I want to find which of the 8 crystals that contain magnesium reaches an effective electron mass of 0.13 mₑ, within 0.01 mₑ. To answer this I calculate one candidate at a time with SOGGA in VASP.

For each candidate, the band gap is known from earlier calculations:

\begin{tabular}{lr}
\hline
candidate & band gap (eV) \\
\hline
Mg2Zn3TeSe4 (R3m) & 0.490 \\
MgZn2SeS2 (I-4m2) & 1.953 \\
MgCdO2 (P4/nmm) & 0.667 \\
MgBe3Se4 (P-43m) & 2.495 \\
CaMgGaAgSe4 (I-4) & 1.363 \\
Mg2GaAgSe4 (I-42m) & 1.351 \\
Mg2AlCuSe4 (I-42m) & 1.382 \\
Mg3BeSe4 (P-43m) & 2.583 \\
\hline
\end{tabular}

My choice follows a trend from earlier results for crystals that contain magnesium: a larger band gap mostly means a larger effective electron mass.

The first candidate is Mg2AlCuSe4, with an effective electron mass of 0.15 mₑ. That is too high, so the next candidate should have a smaller band gap. I chose Mg2GaAgSe4, whose band gap is 1.351 eV. It gives 0.13 mₑ. That matches the target of 0.13 mₑ, and the search ends after two runs.